## Finding the biaxial strain in the (001) plane that sets the mean nearest-neighbour distance of Hf2TiSiO8 (I-4m2)

The task is to find the biaxial strain in the (001) plane at which Hf2TiSiO8 (I-4m2) has a mean nearest-neighbour distance of 1.777 Å, within 0.001 Å. Each trial is an LDA calculation in GPAW. The settings at which a run can be made are -1, 0, +1 and +2 %, and none besides.

At 0 % the calculation gives 1.771 Å.

As the current value is too low and stretching a crystal usually moves its atoms apart, the search moves to +2 %. This gives 1.783 Å.

The straight line through the last pair of points crosses the target at about +1.0 %, so the next run is at +1 %, the nearest setting. It yields 1.777 Å.

This meets the target of 1.777 Å within the tolerance, and the search ends after three runs.